Task: find the biaxial strain in the (111) plane that brings the minimum direct gap of AlSb (zinc blende) to 1.62 eV (tolerance 0.03 eV). Method: r2SCAN+SOC, program: VASP. The set of settings for which results can be obtained is limited to 0, +1, +2 and +3 %.

A first calculation at +2 % returns 1.43 eV.

This is too low. One run does not show which way to go, so a second run is made at 0 %. It gives 1.80 eV.

A line through the last two points meets the target at about +1.0 %. The run at +1 %, the nearest setting, yields 1.62 eV.

The tolerance is met, so no further run is needed.